We want a mean nearest-neighbour distance of 2.718 Å for AlSb (zinc blende), within 0.002 Å. The setting to change is the biaxial strain in the (110) plane. All runs are PBE calculations in VASP. Only a fixed set of settings can be used. These are -1.5, 0, +1.5 and +3 %.

The first setting is 0 %. It gives 2.698 Å.

The last run gives a value that is too low. The next setting follows from the fact that stretching a crystal usually moves its atoms apart. It is +1.5 %, and it gives 2.709 Å.

By a straight line through the last two runs, the target lies near +2.7 %. The nearest setting is +3 %. It yields 2.719 Å.

This meets the target. The search is over after three runs.

The table below lists all runs in the order they were made.

| strain (%) | mean nearest-neighbour distance (Å) |
|---|---|
| 0 | 2.698 |
| 1.5 | 2.709 |
| 3 | 2.719 |